The goal is to find the biaxial strain in the (11-20) plane that brings the volume per atom of Cu3TeS3Cl (R3m) to 20.48 Å³, with a tolerance of 0.02 Å³. Each run is a PBE calculation in the unnamed plane-wave code. You can only run the calculation at the following settings: -0.5, 0, +0.5 and +1 %.

We start at 0 % and get 20.61 Å³.

The current value is too high. We know that stretching a crystal usually gives it more volume. That points to -0.5 % as the next setting, and it gives 20.49 Å³.

That is close enough to the target of 20.48 Å³, and we stop after two runs.